The aim is to find, among 9 crystals that contain vanadium, one with a formation energy of -0.76 eV/atom within 0.07 eV/atom. Candidates are calculated one at a time with vdW-DF-C09 in SIESTA 5.4.2. From earlier calculations, the candidates have the following values of mean nearest-neighbour distance.

```
candidate	structure	mean nearest-neighbour distance (Å)
NbVC	P3m1	2.0857
KV2HO6	R3	1.7251
VFeO4	Cmmm	1.8716
VInO4	Cmmm	1.9105
Li2VSbO6	R-3	1.9009
VBiC2	P3m1	2.1079
VWTe2SeS	P3m1	2.5519
VWTe2Se2	P-6m2	2.6234
Ta3VS10	Pm	2.2286
```

Previous calculations on crystals that contain vanadium show a tendency for the formation energy to be higher when the mean nearest-neighbour distance is larger, and this informs the selection.

First, VWTe2SeS is calculated, giving -0.48 eV/atom.

The result exceeds the target, so the search turns to a smaller mean nearest-neighbour distance. With Ta3VS10, whose mean nearest-neighbour distance is 2.2286 Å, the value is -0.79 eV/atom.

With the target at -0.76 eV/atom, this result is close enough, and the search concludes with this crystal.